# Screening crystals of space group P3m1 for a target effective hole mass

This search covers 12 crystals of space group P3m1. The target effective hole mass is 0.23 mₑ, with a tolerance of 0.02 mₑ. One candidate at a time is calculated with PBE, using Quantum ESPRESSO 7.5. The table below gives the band gap for each candidate. These values come from earlier calculations.

```
candidate    band gap (eV)
CaZnCdS3             1.514
YAl2BN4              1.964
MgPb2SeS2            0.580
ZnCd2TeSe2           0.469
Be3HgS4              1.011
ScAlP2               1.658
B3BiSbAs             0.413
Al5GaN6              3.340
Al2Ga4As3P3          0.821
ScGaInN3             1.507
YAlGa4N6             1.783
Al4As3P              1.627
```

Earlier results for crystals of space group P3m1 show a pattern. Those with a larger band gap mostly have a larger effective hole mass. This guides our choice among them.

The first crystal tried is ScAlP2. The result is 2.33 mₑ. This result is too high. A crystal with a smaller band gap is tried next. That is B3BiSbAs, with a band gap of 0.413 eV. It gives 0.19 mₑ. A straight line through the last two results puts the target at a band gap of about 0.436 eV. Among the remaining candidates, ZnCd2TeSe2 comes nearest, at 0.469 eV. It gives 0.15 mₑ. With ZnCd2TeSe2, the value moved the wrong way. The rule of thumb does not hold here. The band gap alone does not decide the result. We continue. Since the result is too low, the next candidate has a larger band gap. It is MgPb2SeS2, whose band gap is 0.580 eV. The calculation gives 0.23 mₑ. This value is close enough to 0.23 mₑ. The search is complete after four runs.